Question: which of these 10 crystals of space group Pmm2 that contain sulfur reaches a formation energy of -0.906 eV/atom, within 0.030 eV/atom? We answer it with PBE in GPAW, one candidate per run. The table below shows the volume per atom for each candidate. These values come from earlier calculations.

| candidate | volume per atom (Å³) |
|---|---|
| BaTiH2S2 | 15.437 |
| YAgSO | 18.965 |
| SnPbSeS | 28.120 |
| MgPbSeS | 31.127 |
| CdHgTeS | 31.024 |
| CdHg3Te3S | 33.926 |
| MgCdSeS | 26.229 |
| MgMnSeS | 24.328 |
| ZrCrS2 | 15.986 |
| MgSnSeS | 24.361 |

Earlier results for crystals of space group Pmm2 that contain sulfur show a pattern. Those with a larger volume per atom mostly have a higher formation energy. This guides our choice.

For SnPbSeS, the first candidate, the formation energy is -0.475 eV/atom. The result is too high, so we go to a smaller volume per atom. The next candidate is YAgSO (volume per atom 18.965 Å³). We get -1.634 eV/atom. The linear estimate for the volume per atom is about 24.716 Å³. No crystal left matches it exactly. MgSnSeS comes closest with 24.361 Å³ and gives -0.775 eV/atom. A linear estimate from the last two results gives a volume per atom of about 23.538 Å³. Among the crystals left, MgMnSeS is nearest, at 24.328 Å³. It gives -0.882 eV/atom. This matches the target of -0.906 eV/atom. The search ends here.